This search targets a volume per atom of 9.48 Å³ (within 0.01 Å³) for NaCoO2 (R-3m) by varying the strain along [1-100] under uniaxial stress. All runs use r2SCAN in GPAW 26.7.0. I could only run calculations at 0, +0.8, +1.6 and +2.4 %, so the answer is restricted to these settings.

A first calculation at 0 % results in 9.36 Å³.

At this point my result was too low. It is known that stretching a crystal usually gives it more volume, so the next setting I chose was +1.6 %, and it yielded 9.44 Å³.

Following a straight line through the last two runs, the target should lie near +2.40 %. The nearest available setting, +2.4 %, gives 9.48 Å³.

This is close enough to 9.48 Å³ to meet the tolerance, and I stopped there.